The aim is to identify, among 9 crystals of space group R3m that contain carbon, a crystal with a density within 0.20 g/cm³ of 9.74 g/cm³. The density is obtained with SevenNet-l3i5 in SevenNet 0.13.0 for a single candidate at a time.

Each candidate is listed below with its mean atomic mass, a quantity already known:

| candidate | mean atomic mass (u) |
|---|---|
| TiWCN | 64.4 |
| Hf2Nb2CrC5 | 65.5 |
| TiMoCN | 42.5 |
| TiCrCN | 31.5 |
| Ga2CO | 41.9 |
| Cd2Sn2C3 | 71.2 |
| Si7GeC8 | 22.8 |
| GeSn2C | 80.5 |
| TiTa3NbC5 | 74.4 |

The selection is guided by a trend found earlier for crystals of space group R3m that contain carbon: those with a higher mean atomic mass tend to have a higher density.

The search begins with TiMoCN. Its density is calculated to be 6.91 g/cm³.

A higher mean atomic mass is called for, as the last value was too low. For Hf2Nb2CrC5, with a mean atomic mass of 65.5 u, the calculation gives 9.61 g/cm³.

This value agrees with the target of 9.74 g/cm³ within the tolerance, so this crystal is the one sought.